# Strain along [001] under uniaxial stress required for a given transverse strain in BaCdBiF (P4/nmm)

The search determines the strain along [001] under uniaxial stress at which the transverse strain of BaCdBiF (P4/nmm) reaches 0.494 % to within 0.070 %, using PET-MAD-S 1.6 calculations in UPET. Values exist only at -2, -1, +1 and +2 %, with no intermediate settings.

Run one, at −2 %, gives 0.653 %. The value so far is too high. Since a crystal that is stretched in one direction usually shrinks across it, the next run uses −1 %, which gives 0.312 %. Between the neighbouring settings −2 % and −1 %, the result passes 0.494 %, but neither setting comes within the tolerance. −2 % comes closest, with 0.653 %. A linear estimate puts the target at about −1.5 %.